We look for a band gap of 0.57 eV, within 0.03 eV, among 11 crystals of space group C2 that contain selenium. Each candidate is calculated in turn with r2SCAN+D3(BJ) in VASP. From previous calculations, the mean nearest-neighbour distances of the candidates are:

```
candidate      mean nearest-neighbour distance (Å)
Te5Se                                       2.7381
TeSe                                        2.6093
Zr3Te2Se2S2                                 2.6589
Pt2SnSe4S2                                  2.4665
AgSbP2Se6                                   2.3179
Zr2HfTe2Se2S2                               2.6443
ZrHf2Te2Se2S2                               2.6364
CuSbP2Se6                                   2.2870
AuSbP2Se6                                   2.2840
TeSe2                                       2.4830
TeSeO6                                      1.8323
```

To choose among the candidates, we use what earlier results show for crystals of space group C2 that contain selenium: a larger mean nearest-neighbour distance mostly comes with a smaller band gap.

1. The first candidate is Pt2SnSe4S2, with a band gap of 0.94 eV.
2. Too high, so a larger mean nearest-neighbour distance is wanted next. TeSe, with 2.6093 Å, gives 0.55 eV.

That matches the target 0.57 eV within the tolerance, and the search ends after two runs.